A worked example: setting the mean nearest-neighbour distance of Zn3CdSe3S (R3m) through the strain along [1-100] under uniaxial stress

The task is to find the strain along [1-100] under uniaxial stress at which Zn3CdSe3S (R3m) has a mean nearest-neighbour distance of 2.4240 Å, allowing a deviation of 0.0008 Å. To do so, we perform calculations with Stillinger-Weber in LAMMPS 22 Jul 2025. Only the settings -2, -1, 0, +1 and +2 % are available for the calculations.

A first calculation is made at 0 %. The result is 2.4307 Å. Our result is too high, and we use what is known to decide the next step. As stretching a crystal usually moves its atoms apart, the appropriate setting is -1 %. With it we obtain 2.4259 Å. The change went the right way but fell short. A further step, to -2 %, yields 2.4217 Å. The results for -2 % and -1 % bracket the target of 2.4240 Å, and there is no setting between them. Neither result lies within the tolerance. The best we can report is -1 %, which gives 2.4259 Å, together with a linear estimate of about -1.5 % for the setting that would meet the target.